For NbVCN (P3m1), the biaxial strain in the (0001) plane is varied until the density of states near the Fermi level equals 0.525 states/eV per atom within 0.009 states/eV per atom. Each run is an SCAN calculation in VASP 6.6.1. Calculations can be carried out for -3, -1.5, 0, +1.5 and +3 % only, and at no other setting.

The search starts at 0 %, which gives 0.501 states/eV per atom. With the value too low and no direction yet known, the next setting is +1.5 %. Result: 0.545 states/eV per atom. The results for the adjacent settings 0 % and +1.5 % enclose 0.525 states/eV per atom, yet each lies outside the tolerance. The closest result belongs to +1.5 % and amounts to 0.545 states/eV per atom. Joining the two results by a straight line gives an estimate of about +0.8 % for the target.